The question is which of 12 films that contain oxygen has an electron affinity of 5.03 eV, within 0.10 eV. The electron affinity is calculated with LDA in Quantum ESPRESSO, one candidate at a time. The table below lists the mean nearest-neighbour distance of each candidate. These values come from earlier calculations.

```
candidate	crystal structure	film	mean nearest-neighbour distance (Å)
ZrTiO4(010)	Pc	14.8 Å	1.90
LiNbO3(0001)	R-3	13.9 Å	1.91
In2O3(0001)	R-3c	4.8 Å	2.01
MgO(001)	rock salt	8.3 Å	2.07
AlGaO3(11-20)	R3c	4.9 Å	1.82
CsKO(110)	half-Heusler	9.3 Å	2.59
MgSiO3(10-11)	R-3	3.9 Å	1.73
In2Si2O7(110)	C2/m	15.4 Å	1.71
MgZn2O3(100)	C2/m	13.4 Å	2.04
WPbO4(001)	I4_1/a	11.6 Å	1.91
SiO2(110)	rutile	8.8 Å	1.72
RbScO2(11-20)	R-3m	4.8 Å	2.22
```

Candidates are chosen with one trend in mind. In earlier results for films that contain oxygen, those with a larger mean nearest-neighbour distance mostly show a smaller electron affinity.

1. Candidate one is SiO2(110). Its calculated electron affinity is 4.34 eV.
2. The result is below the target. The next candidate should have a smaller mean nearest-neighbour distance. That is In2Si2O7(110), at 1.71 Å, which gives 5.10 eV.

This crystal is the one that was searched for.